The aim is to find which of 10 crystals of space group Imm2 that contain sulfur has a formation energy of −1.4252 eV/atom, within 0.0300 eV/atom. The formation energy is calculated with PBEsol in GPAW, one candidate at a time. The volume per atom of each candidate is already known from earlier calculations and is listed in the table below.

| candidate | volume per atom (Å³) |
|---|---|
| Cd3Se2S | 26.82 |
| ZrHfSi2SeS | 17.16 |
| Na5LiS3 | 21.73 |
| Ti2SeS | 15.44 |
| Sn2SeS3 | 23.87 |
| SnPb2SeS2 | 25.80 |
| Mg2Pb3SeS4 | 23.14 |
| GaAsTeS2 | 26.34 |
| MgCd2SeS2 | 24.99 |
| ZnCd2SeS2 | 23.75 |

Previous work on crystals of space group Imm2 that contain sulfur indicates that a larger volume per atom usually accompanies a higher formation energy. This relation helps decide which candidate to try next.

Starting with SnPb2SeS2, we obtain −0.5072 eV/atom.

Since the last result is too high, ZrHfSi2SeS is chosen next for its smaller volume per atom of 17.16 Å³. The calculation gives −1.2070 eV/atom.

The result lies above the target, so the next choice is Ti2SeS, with a smaller volume per atom of 15.44 Å³. This gives −1.4203 eV/atom.

This crystal is therefore the one that was looked for, and the search ends here.